**Finding the biaxial strain in the (001) plane that gives Ni4Pd3SiGe4 (I4mm) the density I want**

The question is at which biaxial strain in the (001) plane the density of Ni4Pd3SiGe4 (I4mm) reaches 8.886 g/cm³, within 0.010 g/cm³, and WC calculations in SIESTA 5.4.2 are used to find it. The calculations can only be done at -1, 0, +1 and +2 %, not at values in between.

At +1 %, the first result is 8.690 g/cm³.

The value so far is too low, and since stretching a crystal usually lowers its density, the next setting to try is -1 %, which gives 8.890 g/cm³. That is within the tolerance of the target, so the search stops here.